**Search for a specified ionisation energy in films with (100) faces**

Which of 12 films with (100) faces has an ionisation energy of 3.686 eV, within 0.200 eV? We answer this by calculating the ionisation energy of one candidate after another with HSE06@PBE in GPAW 26.7.0. The crystal structures had been relaxed with PBEsol before these calculations. Values of band gap for all candidates, known from earlier calculations, are collected in the table below.

```
candidate        crystal structure    film  band gap (eV)
Zn3Se2S(100)                Cmc2_1  11.7 Å            3.2
AlInAg2Se4(100)                I-4  12.0 Å            1.3
ZrGeO4(100)                   Cmmm   6.5 Å            3.4
RbNaLi2O2(100)              Pmn2_1   6.9 Å            2.8
Ba2CdAs2(100)               Cmc2_1   6.8 Å            1.3
SiGeO4(100)                P-42_1m   8.6 Å            4.8
CdSO4(100)                  Pmn2_1  13.0 Å            4.9
Sr2CN2Cl2(100)                C2/m  14.3 Å            4.4
BAsO4(100)                     I-4   9.0 Å            5.0
Al2InAs2P(100)               I-4m2   8.1 Å            1.7
Al2In2S5O(100)                  C2  18.1 Å            1.8
NaInTeSe(100)                 C2/m  12.0 Å            2.4
```

The choice of candidates follows a trend from earlier results for films with (100) faces: a larger band gap mostly comes with a higher ionisation energy.

CdSO4(100) is calculated first and gives an ionisation energy of 9.016 eV. Being above the target, the result calls for a smaller band gap. The next candidate, Ba2CdAs2(100) at 1.3 eV, gives 3.819 eV. This crystal meets the target, and no further candidates are examined.